We want to find, among 9 sheets that contain zirconium, a crystal with a work function of 6.1 eV, allowing 0.1 eV either way. The work function is calculated for one candidate after another with PBE in SIESTA.

Earlier calculations give the mean nearest-neighbour distance for every candidate, as shown in the following table.

```
candidate,mean nearest-neighbour distance (Å)
ZrTiTe2Se2,2.699
ZrTiSe4,2.624
ZrMoS4,2.471
ZrSnSe3S,2.641
ZrHf2Sn3Se12,2.719
ZrVSe2S2,2.490
ZrTiTe4,2.839
Zr2HfSn3Se12,2.724
ZrTiTe3Se,2.727
```

A useful pattern from earlier results: among sheets that contain zirconium, a larger mean nearest-neighbour distance mostly comes with a smaller work function. We will use this as a guide.

We start with ZrTiTe3Se. The calculation gives 4.9 eV.

We are below the target, so we go to ZrMoS4, whose mean nearest-neighbour distance of 2.471 Å is smaller. This gives 6.2 eV.

This lies within the tolerance, so the search ends with this crystal.